We want to know at which strain along [11-20] under uniaxial stress the mean nearest-neighbour distance of TaS2 (R-3m) comes to 2.4640 Å, allowing a deviation of 0.0006 Å. Calculations with rev-vdW-DF2 in VASP give the answer. You may choose only among -3, -2, -1 and 0 %, since no other settings can be run.

As a starting point, we take 0 %. The result is 2.4746 Å.

We know that stretching a crystal usually moves its atoms apart. With the current value too high, this points to -1 % as the next setting, which gives 2.4708 Å.

From the last two runs, a linear estimate gives about -2.8 %. The run at -3 %, the nearest setting available, yields 2.4636 Å.

That is close enough to 2.4640 Å, and no further runs are needed.